At which biaxial strain in the (100) plane does the volume per atom of LiLaVAs2 (Pmmm) reach 20.436 Å³, within 0.050 Å³? I answer this with PET-OMat-S calculations in UPET. The available settings are 0, +1.2, +2.4 and +3.6 %, and I have no runs between them.

Starting at 0 %, I get 19.805 Å³.

The value so far is too low. Since stretching a crystal usually gives it more volume, I moved to +1.2 %, which gave 20.139 Å³.

From a straight line through the last two points, the target should lie at about +2.3 %. The closest setting I can use is +2.4 %, and it gives 20.462 Å³.

This result is within the tolerance, which ends the search after three runs.